# Selection of crystals of space group Fm-3m that contain oxygen by transverse speed of sound

Starting from 11 crystals of space group Fm-3m that contain oxygen, candidates were calculated one by one with SevenNet-0 in SevenNet 0.13.0 to find one with a transverse speed of sound of 2.49 km/s, within 0.08 km/s.

The table below gives the known mean atomic mass of each candidate.

```
candidate  mean atomic mass (u)
Sr2HfTiO6                  49.8
Sr6SnPbO2                  88.4
Ba2RuSnO6                  59.0
HfTiPb2O6                  73.7
Ba2CeRuO6                  61.2
Ca6SnPbO2                  59.8
Ba2LiRuO6                  47.9
Ca6TiO8                    27.8
TaAlPb2O6                  71.8
Ba6SnPbO2                 118.2
Ba2LaPO6                   54.1
```

Among crystals of space group Fm-3m that contain oxygen, a higher mean atomic mass mostly went with a lower transverse speed of sound in earlier results, and the search made use of this.

1. First, Sr6SnPbO2 was calculated, giving 1.97 km/s.
2. The value fell short of the target, so the search moved to a lower mean atomic mass, taking TaAlPb2O6 (71.8 u). It gave 2.91 km/s.
3. A linear estimate from the last two results placed the target near a mean atomic mass of 79.2 u. The closest remaining candidate was HfTiPb2O6, at 73.7 u, which gave 2.52 km/s.

The search ended here, since this crystal was the one being looked for.